# Searching crystals that contain oxygen for a target maximum zone-centre phonon frequency without LO shift

This section searches 8 crystals that contain oxygen for one whose maximum zone-centre phonon frequency without LO shift is 432 cm⁻¹, within 10 cm⁻¹. Each candidate is calculated in turn with MS2 in VASP 6.6.1. The following table lists the volume per atom of each candidate, taken from earlier calculations.

```
candidate  structure  volume per atom (Å³)
SnO2          rutile                12.122
ZrHfO4         P-4m2                11.073
Bi2SeO2       I4/mmm                18.333
La2O3          P-3m1                16.181
GeSnO4          Cmmm                10.819
SiO2          rutile                 7.792
LaLuO3          R-3c                14.636
HfSnO4          Cmmm                12.264
```

Since earlier results for crystals that contain oxygen show that those with a larger volume per atom mostly have a lower maximum zone-centre phonon frequency without LO shift, the volume per atom of each candidate offered a guide to where its maximum zone-centre phonon frequency without LO shift would lie.

1. The first result is that of HfSnO4: 779 cm⁻¹.
2. This is too high, so a crystal with a larger volume per atom is next: Bi2SeO2, whose volume per atom is 18.333 Å³. It gives 437 cm⁻¹.

The search ends here, as this crystal is the one that was looked for.